## Band gap of CdTe (zinc blende) as a function of thickness of a film with (110) faces

The goal is a band gap of 1.443 eV for CdTe (zinc blende), within 0.030 eV. The setting varied is the thickness of a film with (110) faces. Calculations use PBE in GPAW. Calculations are restricted to the settings 4.7, 7, 9.3 and 11.7 Å.

The first run is at 11.7 Å. It gives 1.286 eV. An extreme setting was used first. Its result is too low. This leaves the settings on one side only. The workflow selects 7 Å from them and obtains 1.528 eV. The target lies between the results at 7 Å and 11.7 Å. The next run is at 9.3 Å, between these two settings. It gives 1.443 eV. This value lies within the tolerance. The search is complete after three runs.

The table that follows gives all runs in the sequence in which they were carried out.

```json
[
  {"thickness (Å)": 11.7, "band gap (eV)": 1.286},
  {"thickness (Å)": 7, "band gap (eV)": 1.528},
  {"thickness (Å)": 9.3, "band gap (eV)": 1.443}
]
```